We look for the biaxial strain in the (001) plane that brings the in-plane stress of GePb4C3 (P-4m2) to −1.8 GPa, allowing a deviation of 0.2 GPa. Each run uses PBEsol in VASP. Runs are possible at -2, -1, +1 and +2 % and at no other setting.

Starting at +1 %, we obtain 1.0 GPa.

It is known that more stretching needs more tensile stress. Since the value so far is too high, this points the search toward −1 %, and that setting gives −0.9 GPa.

The linear estimate from the last two runs is about −1.9 %. The closest setting we can use is −2 %, and there the result is −1.7 GPa.

That result is close enough to −1.8 GPa, and the search stops after three runs.